This search covers 10 crystals of space group P3m1 that contain phosphorus. The goal is a volume per atom of 25.7 Å³, within 0.4 Å³. Each candidate is calculated in turn with PBEsol in ABINIT.

Each candidate has a known mean atomic mass. These values are listed here.

```
candidate  mean atomic mass (u)
In2BP3                    55.56
AlGaInP3                  50.74
BSbP2                     48.63
B2PN                      16.65
Al6As5P                   47.29
Al2GaSb2P                 66.36
Al2BP3                    26.28
Al3PN2                    23.32
Ga2BP3                    40.53
Al2GaP2N                  33.27
```

Among crystals of space group P3m1 that contain phosphorus, a higher mean atomic mass usually goes with a larger volume per atom. The search uses this to pick the next candidate.

First, AlGaInP3 is calculated. It gives 22.0 Å³. The value falls short of the target. The search moves to a higher mean atomic mass. Al2GaSb2P has 66.36 u and gives 25.9 Å³. This crystal reaches 25.7 Å³ within the tolerance. The search stops here.